Among 8 crystals of space group Pm-3m, a crystal is sought whose formation energy lies within 0.0700 eV/atom of −3.7321 eV/atom. The formation energy is obtained candidate by candidate from PBE+D3 calculations in SIESTA. The candidates and their volumes per atom, as known from earlier calculations, are summarised below.

| candidate | volume per atom (Å³) |
|---|---|
| K3LiBr4 | 33.278 |
| Ba3CdF8 | 18.280 |
| Sr3CdF8 | 15.792 |
| Ca3CdF8 | 13.770 |
| Rb4ClF3 | 27.605 |
| KLi3Br4 | 25.261 |
| Rb4Cl3F | 34.501 |
| Mg3CdF8 | 11.306 |

For crystals of space group Pm-3m, a larger volume per atom has mostly been accompanied by a higher formation energy in earlier results. This relation is used to direct the search.

The first candidate is Rb4ClF3, whose formation energy comes out as −2.6883 eV/atom.

The result lies above the target. Accordingly, Sr3CdF8 was selected, whose volume per atom of 15.792 Å³ is smaller. Its calculation yielded −3.7127 eV/atom.

This crystal meets the requirement, and the search is accordingly closed.